Calculations with PBE in VASP serve to determine the share of Be replaced by Zn at which BeS (zinc blende) reaches a mean nearest-neighbour distance of 2.3637 Å, within 0.0100 Å. Calculations can be carried out only at the following settings: 0, 25, 50, 75 and 100 %.

The first run, at 50 %, gives 2.1936 Å. This is too low, and one run does not show which way to go, so a second run is made at 100 %. It gives 2.3578 Å. This is within the tolerance of the target, and the search ends.